We are looking for a crystal with a Young's modulus of 50.7 GPa, within 4.0 GPa, among 12 crystals that contain tin. The Young's modulus of each candidate is calculated with PET-OMat-S in UPET 0.3.1, one by one.

From previous calculations, the candidates have these values of mean nearest-neighbour distance:

```json
[
  {"candidate": "CoSnN2 (P3m1)", "mean nearest-neighbour distance (Å)": 2.0140},
  {"candidate": "LaSnPb2 (P4/mmm)", "mean nearest-neighbour distance (Å)": 3.4696},
  {"candidate": "NaLaSn2S6 (P4/mmm)", "mean nearest-neighbour distance (Å)": 2.7176},
  {"candidate": "HfSnS4 (Pc)", "mean nearest-neighbour distance (Å)": 2.5602},
  {"candidate": "Si8GeSnC2 (Cm)", "mean nearest-neighbour distance (Å)": 2.1375},
  {"candidate": "SiGe2Sn3C2 (Cmm2)", "mean nearest-neighbour distance (Å)": 2.1849},
  {"candidate": "Ge2Sn3 (P4/mbm)", "mean nearest-neighbour distance (Å)": 3.0332},
  {"candidate": "Li4Al2Ga4GeSn (Cm)", "mean nearest-neighbour distance (Å)": 2.6580},
  {"candidate": "CdCo2SnO6 (R3)", "mean nearest-neighbour distance (Å)": 1.9700},
  {"candidate": "CsRbSnCl6 (F-43m)", "mean nearest-neighbour distance (Å)": 2.7596},
  {"candidate": "CoNiSn2 (P4/mmm)", "mean nearest-neighbour distance (Å)": 2.7440},
  {"candidate": "Zn3Pt3Sn2 (Pmm2)", "mean nearest-neighbour distance (Å)": 2.6878}
]
```

For crystals that contain tin, earlier results show that mean nearest-neighbour distance and Young's modulus tend to move in opposite directions: a larger mean nearest-neighbour distance mostly means a lower Young's modulus. We use this to pick the next candidate.

We start with CdCo2SnO6, which comes out at 193.0 GPa.

The value lies above the target. A crystal with a larger mean nearest-neighbour distance should help, so Ge2Sn3 (3.0332 Å) is next, giving 32.0 GPa.

A linear estimate from the last two results points to a mean nearest-neighbour distance near 2.9097 Å. Of those still untested, CsRbSnCl6 is closest at 2.7596 Å, and it comes out at 11.9 GPa.

The result for CsRbSnCl6 moved away from the target, against the rule of thumb, so the mean nearest-neighbour distance is not all that counts. The search goes on. Since the value falls short, we look for a smaller mean nearest-neighbour distance and choose HfSnS4, with 2.5602 Å. Its result is 94.5 GPa.

Drawing a straight line through the last two points suggests a mean nearest-neighbour distance of roughly 2.6659 Å. The nearest remaining candidate is Li4Al2Ga4GeSn (2.6580 Å), which gives 49.2 GPa.

After five runs, Li4Al2Ga4GeSn hits the target with 49.2 GPa.